Among 8 films that contain scandium, one with a minimum direct gap of 1.56 eV is sought. The tolerance is 0.05 eV. Candidates are calculated one after another with PBEsol in the unnamed plane-wave code. Earlier calculations give the mean nearest-neighbour distance for every candidate. They are listed below.

```json
[
  {"candidate": "YSc3InN5(110)", "crystal structure": "I4mm", "film": "9.2 Å", "mean nearest-neighbour distance (Å)": 2.2035},
  {"candidate": "Sc4AlN5(100)", "crystal structure": "I4/m", "film": "13.9 Å", "mean nearest-neighbour distance (Å)": 2.0946},
  {"candidate": "ScZnInO4(11-20)", "crystal structure": "R3m", "film": "8.5 Å", "mean nearest-neighbour distance (Å)": 1.9854},
  {"candidate": "ScTaO4(100)", "crystal structure": "Cmmm", "film": "13.3 Å", "mean nearest-neighbour distance (Å)": 1.9164},
  {"candidate": "Sc2Ge2Te4Se(010)", "crystal structure": "Cm", "film": "5.8 Å", "mean nearest-neighbour distance (Å)": 2.6889},
  {"candidate": "ScGa2InN4(11-20)", "crystal structure": "P3m1", "film": "6.7 Å", "mean nearest-neighbour distance (Å)": 1.9449},
  {"candidate": "BaScIO2(100)", "crystal structure": "Cmcm", "film": "9.1 Å", "mean nearest-neighbour distance (Å)": 2.3586},
  {"candidate": "NaLi2Sc3N3Cl3(010)", "crystal structure": "Cm", "film": "10.0 Å", "mean nearest-neighbour distance (Å)": 2.1692}
]
```

Within films that contain scandium, the minimum direct gap is mostly smaller where the mean nearest-neighbour distance is larger. This rule from earlier results directs the search. Candidate 1 is Sc4AlN5(100), with a minimum direct gap of 0.72 eV. This is below the target. The next crystal is ScTaO4(100), whose mean nearest-neighbour distance of 1.9164 Å is smaller. It gives 1.57 eV. The target of 1.56 eV is reached within the tolerance. This crystal is the answer, found after two runs.